The question is which of 10 crystals of space group P-3m1 has a mean nearest-neighbour distance of 2.233 Å, within 0.020 Å. I answer it by calculating the candidates one after another with rigid-ion Morse in LAMMPS.

The mean atomic mass of each candidate is already known and is listed below.

\begin{tabular}{lr}
\hline
candidate & mean atomic mass (u) \\
\hline
TiSnO4 & 38 \\
TiGeO4 & 31 \\
Mn2NiO3 & 36 \\
BaSrO2 & 64 \\
Ba2SrSn3O9 & 57 \\
ZnCu2SiO4 & 36 \\
Ca2Li2Mg2O5 & 20 \\
ScAl3O6 & 22 \\
TiSiO4 & 23 \\
BaSr2Zr3O9 & 49 \\
\hline
\end{tabular}

Earlier results for crystals of space group P-3m1 show that those with a higher mean atomic mass mostly have a larger mean nearest-neighbour distance, and I used this to guide my choice. The first calculation, for BaSrO2, gives 2.660 Å. Above target, so the next candidate is TiSnO4, with a lower mean atomic mass of 38 u. It gives 1.821 Å. A straight line through the last two results puts the target at a mean atomic mass of about 51 u. Of the remaining candidates, BaSr2Zr3O9 comes nearest (49 u), and it gives 2.252 Å. This crystal meets the target of 2.233 Å, and I stopped the search here.